In this example we wanted to know at which pressure the volume per atom of Al4GaIn3O12 (R3) reached 9.76 Å³, within 0.05 Å³. We answered this with MACE-MPA-0 calculations in MACE. We could only run calculations at 0, 5, 10 and 20 GPa, so we limited the search to these settings.

We started at 0 GPa and got 10.28 Å³. We were too high at this stage. Since pressure lowers the volume per atom, we moved to 10 GPa, on the side that should correct this. That run gave 9.76 Å³. This was within the tolerance, so the search stopped here.